## Which of the bismuth-doped crystals has the wanted gap between filled and empty levels

This search runs through 10 bismuth-doped crystals, one calculation at a time, until one has a gap between filled and empty levels of 0.448 eV, within 0.020 eV. All calculations use r2SCAN in the unnamed code.

Earlier calculations already provide the distance to the site's neighbours of each candidate, as listed below.

```
candidate	crystal structure	defect	mean distance to neighbours (Å)
Al2CuAsSe2	I-4m2	Bi-doped, cell of 30 atoms	2.659
AgCSN	C2/c	Bi-doped, cell of 32 atoms	2.241
MgCdSn2O6	R3	Bi-doped, cell of 40 atoms	2.226
BaAu2SnS4	C222_1	Bi-doped, cell of 32 atoms	2.666
Sb2Te3	–	Bi-doped, sheet, cell of 35 atoms	3.002
PbTe	rock salt	Bi-doped, cell of 32 atoms	3.237
Hf3TiTe8	–	Bi-doped, sheet, cell of 36 atoms	2.975
BaSc2Se4O12	P-1	Bi-doped, cell of 38 atoms	2.033
Sc2Ge2O7	C2/m	Bi-doped, cell of 33 atoms	2.080
Zr2HfTiO8	I-4	Bi-doped, cell of 48 atoms	2.166
```

In earlier results for bismuth-doped crystals, the distance to the site's neighbours and the gap between filled and empty levels have mostly moved in opposite directions, so that a larger distance to the site's neighbours meant a smaller gap between filled and empty levels. The search follows this trend.

1. For Bi-doped PbTe, tried first, the gap between filled and empty levels is 0.000 eV.
2. The result is below the target. Turning to a crystal with a smaller distance to the site's neighbours, we pick Bi-doped Al2CuAsSe2 (2.659 Å) and get 0.277 eV.
3. A straight line through the last two results puts the target at a distance to the site's neighbours of about 2.302 Å. Of the candidates left, Bi-doped AgCSN comes nearest (2.241 Å), and it gives 0.454 eV.

This result is within the tolerance, and so this crystal is the answer to the search.